### Target volume per atom for ZrHf3O8 (P-4m2): a scan over biaxial strain in the (100) plane

At which biaxial strain in the (100) plane does ZrHf3O8 (P-4m2) have a volume per atom of 11.437 Å³, to within 0.030 Å³? We address this with PBE calculations in VASP 6.6.1. The set of possible settings was limited to -2, -1, 0, +1 and +2 %.

The first run, at 0 %, gives 11.303 Å³. The result so far is too low. It is known that stretching a crystal usually gives it more volume. The next run therefore uses +1 %. It gives 11.441 Å³. The tolerance is met, and the search stops after two runs.